## CoRuSi4 (R-3m): the pressure that gives a chosen density

For CoRuSi4 (R-3m), the pressure is sought at which the density equals 5.75 g/cm³ to within 0.01 g/cm³. The runs use PBEsol in VASP 6.6.1. Calculations can be done at 0, 2.5, 5 and 7.5 GPa and at no other setting.

The search begins at 0 GPa, with a result of 5.54 g/cm³. It is known that pressure raises the density. With the current value too low, the search continues at 5 GPa, which yields 5.68 g/cm³. The last two runs, joined by a straight line, point to about 7.5 GPa. At 7.5 GPa, the nearest setting available, the result is 5.75 g/cm³. This agrees with 5.75 g/cm³ to within the tolerance, and the search is complete.